From 13 crystals of four elements, a crystal is to be identified whose band gap is 1.49 eV, within 0.10 eV. The band gap is obtained one candidate at a time from PBEsol calculations in GPAW. Earlier calculations give the following values of formation energy for the candidates.

| candidate | structure | formation energy (eV/atom) |
|---|---|---|
| YSc2In2N5 | Cm | -1.102 |
| SiGeSn2O6 | R3 | -1.899 |
| Hf2SiGeO8 | Pm | -2.765 |
| Cd4TeSeS2 | I-4 | -0.542 |
| Cu2Au2SnSb | I4mm | -0.086 |
| Ge2SnTeSe2 | Imm2 | -0.243 |
| TaNb3As2N2 | Cm | -0.705 |
| Cd4TeSe2S | P-42m | -0.519 |
| Tl3AsSe2S | Cm | -0.261 |
| ZnSnAsP | Cc | -0.170 |
| ZrVCo6Ge5 | P-6m2 | -0.369 |
| AlFePtRh | Pmmm | -0.526 |
| Sc2TaNbO8 | Pnc2 | -3.132 |

Among crystals of four elements, the band gap has in earlier results mostly fallen as the formation energy rises, and the search is guided accordingly.

For Tl3AsSe2S, the first candidate, the calculation gives 0.27 eV. As the value falls short of the target, the next candidate should have a lower formation energy. This is YSc2In2N5, at -1.102 eV/atom, which gives 1.18 eV. To raise the result, the search moves to a lower formation energy: SiGeSn2O6, with -1.899 eV/atom, gives 1.98 eV. The search therefore ends without a match. On the evidence of the results so far and the rule that guided the search, the wanted crystal should have a formation energy between -1.899 eV/atom and -1.102 eV/atom, yet none of the untried candidates falls within that interval. The closest value obtained was that of YSc2In2N5, at 1.18 eV.